**Finding a wanted lattice parameter a among crystals with the half-Heusler structure**

The question is which of 12 crystals with the half-Heusler structure has a lattice parameter a of 5.74 Å, within 0.05 Å. I calculated the lattice parameter a for one candidate at a time, with SCAN in VASP 6.6.1. This table lists the known mean atomic mass of every candidate.

| candidate | mean atomic mass (u) |
|---|---|
| LiMgSn | 50 |
| KInSn | 91 |
| YPtSb | 135 |
| MgAuSn | 113 |
| LiAgO | 44 |
| LiMgP | 21 |
| PtRhSi | 109 |
| LuPtSb | 164 |
| LiMgN | 15 |
| InNiBi | 127 |
| HfNiSi | 88 |
| YPdBi | 135 |

Earlier results for crystals with the half-Heusler structure show that those with a higher mean atomic mass mostly have a larger lattice parameter a. I used that to choose among the candidates.

The search began with LiMgN. That gives 4.95 Å.

This falls short. HfNiSi has a higher mean atomic mass, 88 u, so I tried it next. It gives 5.72 Å.

So this is the crystal that meets 5.74 Å.